The aim of this part of the work was to locate the biaxial strain in the (001) plane for which the density of Sn2SeS (Amm2) equals 5.71 g/cm³ within a tolerance of 0.01 g/cm³. The calculations were carried out with rev-vdW-DF2 in Quantum ESPRESSO 7.5. Since runs are possible only at -1.5, -1, -0.5 and 0 %, the answer is restricted to these values.

At 0 %, the initial run gives 5.66 g/cm³.

It is known that stretching a crystal usually lowers its density. As the current result was too low, this pointed to −0.5 % as the next setting, and the run there gave 5.71 g/cm³.

This value lies within the tolerance, so the search was complete after two runs.